Using PBEsol in the unnamed code, we look for the pressure at which NbSb2 (C2/m) reaches a shortest interatomic distance of 2.788 Å, allowing a deviation of 0.001 Å. It is worth keeping in mind that the runs are limited to a fixed set of settings, namely 0, 0.3, 0.7 and 1.5 GPa.

The first run, at 0 GPa, gives 2.791 Å. Our current result is too high. We know from physics that pressure usually brings the atoms closer together. This points to 0.7 GPa as the next setting, and the calculation gives 2.784 Å. A linear estimate based on the last two runs places the target at roughly 0.30 GPa. At 0.3 GPa, the closest setting we can use, the result is 2.788 Å. The result therefore meets the target of 2.788 Å within the tolerance, and we end the search.